Using PBEsol in VASP, I searched for the strain along [001] under uniaxial stress at which WSi3O8 (C2) has a volume per atom of 16.47 Å³, within 0.02 Å³. Settings other than -2, -1, 0, +1 and +2 % could not be run, so only those values are covered.

First try: 0 %, which gives 16.40 Å³. The value so far is too low. Since stretching a crystal usually gives it more volume, the next setting to try is +2 %, which gave 16.61 Å³. Drawing a straight line through the last two points puts the target near +0.7 %. At +1 %, the closest setting available, the result is 16.51 Å³. No setting hits the target. The target of 16.47 Å³ lies between the results for 0 % and +1 %, two neighbouring settings, but neither is within tolerance. The closest is +1 % at 16.51 Å³, and a straight line between the two results reaches the target at about +0.6 %.